Screening crystals that contain silver for a target elastic constant C13

This memo reports a search among 8 crystals that contain silver for one with an elastic constant C13 of 25.2 GPa, to within 1.0 GPa. Candidates are calculated one after another with PET-MAD-S 1.6 using UPET.

Known values of the formation energy, from earlier calculations, are as follows.

```
candidate   structure  formation energy (eV/atom)
YInAg2H8          I-4                        0.08
Cu3Ag3Au2        P4mm                        0.00
NaAgBr2          P3m1                       −1.22
Na2Ag2TeSe       P4mm                       −0.70
Sr2Ag2BiAs      P-6m2                       −0.79
Rb2AgPdF6      I4/mmm                       −2.15
AlCd2AgSe4      I-42m                       −0.76
Cu2AgPSe4       I-42m                       −0.20
```

As earlier results for crystals that contain silver show, a higher formation energy usually means a higher elastic constant C13. Candidates are chosen with this in mind. The first candidate is Cu2AgPSe4, and its elastic constant C13 comes out as 50.4 GPa. Next, Sr2Ag2BiAs, picked for its lower formation energy of −0.79 eV/atom because the last value was too high. It returns 20.6 GPa. Drawing a straight line through the last two points places the target near a formation energy of −0.70 eV/atom. Na2Ag2TeSe (−0.70 eV/atom) is nearest among those left and gives 25.7 GPa. Target of 25.2 GPa met. This crystal is the one the search was after.